For LaAlO3 (cubic perovskite), the task is to locate the pressure that gives a lattice parameter a of 3.748 Å, with a tolerance of 0.003 Å. The runs are done with PBEsol+D3 in SIESTA 5.4.2. Runs exist for 0, 3, 6, 9 and 12 GPa and for no other settings, so the question has to be answered on this grid.

The search begins at 0 GPa, where the value is 3.764 Å. Our current result is too high. We know from physics that pressure usually shortens the lattice parameters. This points to 3 GPa as the next setting, and the calculation gives 3.747 Å. This result is close enough to the target of 3.748 Å, and the search stops after two runs.